Biaxial strain in the (001) plane and the strain normal to the plane of ZrHf4C2N3 (Imm2)

Calculations with PBE in VASP were used to find at which biaxial strain in the (001) plane the strain normal to the plane of ZrHf4C2N3 (Imm2) came to 0.459 %, within 0.060 %. Runs were possible only at -1, -0.5, +0.5 and +1 %.

The first calculation was done at +1 % and gave -0.535 %. The value so far was too low. Since a crystal that is stretched in a plane usually gets thinner across it, the next run used +0.5 %, which gave -0.272 %.

The straight line through the two latest points met the target at about -0.89 %. At -1 %, the nearest available setting, the result was 0.574 %. The target was enclosed by the results at -1 % and +0.5 %, and -0.5 %, lying between them, came next. The value there was 0.281 %. No setting met the target. The target of 0.459 % lay between the results for the neighbouring settings -1 % and -0.5 %, but neither result was within the tolerance. The closest was -1 %, with 0.574 %. A straight line between the two results reaches the target at about -0.80 %.